This section determines the share of Co replaced by Mn at which Fe4Co3Pt (P4/mmm) attains a formation energy of 0.0452 eV/atom, within 0.0060 eV/atom, using PBE calculations carried out in the unnamed code. Calculations are available at 0, 33.3, 66.7 and 100 % and at no other settings.

The search opens with a run at 0 %, which gives −0.0519 eV/atom. The first run was placed at one end of the range of settings, and its result came out too low. Only settings on one side are left to try, so the search moves to 33.3 %, which gives −0.0047 eV/atom. A straight line through the last two runs reaches the target at about 69 %. The nearest available setting is 66.7 %, which gives 0.0475 eV/atom. With this result inside the tolerance, the search stops here, having taken three runs.